Task: among 11 films with (100) faces, find one with an ionisation energy of 6.2 eV ± 0.2 eV. Candidates are calculated one by one with r2SCAN in the unnamed plane-wave code.

Earlier calculations give the mean nearest-neighbour distance of all candidates. They are collected in the following table.

| candidate | crystal structure | film | mean nearest-neighbour distance (Å) |
|---|---|---|---|
| ZrO2(100) | P4_2/nmc | 10.8 Å | 2.035 |
| SrCl2(100) | Pnnm | 13.2 Å | 2.857 |
| CaZnBiF(100) | P4/nmm | 8.4 Å | 2.454 |
| SnPb2Se3(100) | Immm | 4.3 Å | 2.778 |
| ThHfSi2O8(100) | I-4m2 | 6.9 Å | 1.726 |
| Ca2SnO4(100) | Pbam | 5.7 Å | 2.105 |
| Sr2MgSb2(100) | Cmc2_1 | 9.5 Å | 2.986 |
| SiGeO4(100) | Cmmm | 12.3 Å | 1.763 |
| Bi2SO2(100) | Pnnm | 3.8 Å | 2.242 |
| Zn4CdTe4Se(100) | Imm2 | 4.3 Å | 2.520 |
| Y10S2O13(100) | – | 11 Å, S at the surface | 2.239 |

Previous results show that, for films with (100) faces, the mean nearest-neighbour distances and ionisation energies mostly move in opposite directions: a larger mean nearest-neighbour distance goes with a lower ionisation energy. The choice was made accordingly.

SnPb2Se3(100) is calculated first: 4.9 eV.

The value falls short of the target. A smaller mean nearest-neighbour distance is chosen, that of CaZnBiF(100) (2.454 Å), giving 2.8 eV.

Contrary to expectation, CaZnBiF(100) lies further from the target. So the mean nearest-neighbour distance alone does not decide the outcome, and the search goes on. Since the result is too low, ThHfSi2O8(100) follows, its mean nearest-neighbour distance being smaller at 1.726 Å. It gives 7.3 eV.

By the linear estimate, the mean nearest-neighbour distance should be about 1.904 Å. Nearest among the remaining crystals: ZrO2(100), 2.035 Å, giving 6.1 eV.

The crystal sought is therefore this one. No further candidates were examined.